**A crystal with a chosen change in volume per atom from among lead-doped crystals**

This search covers 11 lead-doped crystals and targets a change in volume per atom of 1.5 % within 0.1 %. The change in volume per atom is calculated for each candidate in turn, with PBEsol in CP2K. For each candidate, the distance to the site's neighbours is already known from earlier calculations:

```
candidate   crystal structure                      defect  mean distance to neighbours (Å)
AlGaIn2Sb4               Pmm2  Pb-doped, cell of 32 atoms                            2.967
SnSe                rock salt  Pb-doped, cell of 32 atoms                            3.046
CaNiH3       cubic perovskite  Pb-doped, cell of 40 atoms                            2.605
ZrO2                   P2_1/c  Pb-doped, cell of 24 atoms                            2.253
NbFeSb           half-Heusler  Pb-doped, cell of 24 atoms                            2.633
Ba2NaLiH6               Fm-3m  Pb-doped, cell of 40 atoms                            2.266
InMo3Te3               P6_3/m  Pb-doped, cell of 28 atoms                            3.503
CdGeP2                  I-42d  Pb-doped, cell of 40 atoms                            2.810
Ba4Bi3                  I-43d  Pb-doped, cell of 28 atoms                            3.802
K2Sb4S7                  C2/c  Pb-doped, cell of 26 atoms                            2.855
GaInTe2                I4/mcm  Pb-doped, cell of 32 atoms                            3.493
```

Since earlier results for lead-doped crystals mostly pair a larger distance to the site's neighbours with a smaller change in volume per atom, we choose candidates accordingly. Pb-doped K2Sb4S7 comes first, and its change in volume per atom is 0.4 %. The value is too low, and Pb-doped CaNiH3, having a smaller distance to the site's neighbours of 2.605 Å, is therefore examined. It gives 1.6 %. This crystal is the one we were looking for, and the search ends here after two runs.